Which of 8 crystals that contain tin has a degree of spin polarisation near the Fermi level of 57.7 %, within 0.8 %? The degree of spin polarisation near the Fermi level was calculated with rVV10 in VASP 6.6.1, one candidate at a time.

The table lists the mean nearest-neighbour distance of the candidates, as obtained in earlier calculations.

| candidate | structure | mean nearest-neighbour distance (Å) |
|---|---|---|
| TiSi3SnC3 | P3m1 | 2.04 |
| CdCu2SnO4 | P4mm | 2.05 |
| VSnAs2Cl2 | P2/m | 2.49 |
| VSnS4 | P-3m1 | 2.51 |
| TiHgSnTe4 | R3m | 2.91 |
| TiCdSnTe4 | R3m | 2.90 |
| ReSnSe2S2 | P-3m1 | 2.60 |
| MnCoNiSn | F-43m | 2.63 |

For crystals that contain tin, previous calculations suggest a simple rule: where the mean nearest-neighbour distance is larger, the degree of spin polarisation near the Fermi level is mostly higher. The next candidate is picked accordingly.

1. The first candidate is CdCu2SnO4, whose degree of spin polarisation near the Fermi level comes out at 8.4 %.
2. Below the target, so the search turns to a larger mean nearest-neighbour distance. For MnCoNiSn, with a mean nearest-neighbour distance of 2.63 Å, the result is 46.1 %.
3. A straight-line estimate through the last two results lands at a mean nearest-neighbour distance of about 2.81 Å. Since TiCdSnTe4, at 2.90 Å, is closest among the rest, it was run next and gave 58.5 %.

So this is the crystal we were after, and no further candidates need checking.